### Determination of the strain along [001] under uniaxial stress at which MgSe (rock salt) attains a target volume per atom

The aim was to find the strain along [001] under uniaxial stress for which the volume per atom of MgSe (rock salt) equals 20.47 Å³ to within 0.02 Å³. To this end, r2SCAN calculations were run with the unnamed plane-wave code. Calculations can be performed only at the following settings: 0, +1.2, +2.4 and +3.6 %.

A first calculation was made at +3.6 %, yielding 20.90 Å³. So far the result is too high. It is known that stretching a crystal usually gives it more volume. Accordingly, +2.4 % is chosen as the next setting, and 20.76 Å³ is obtained.

A straight line through the last two runs reaches the target at about -0.1 %. The nearest available setting, 0 %, was used next and gave 20.48 Å³. The tolerance is met, and the search is concluded with three runs in total.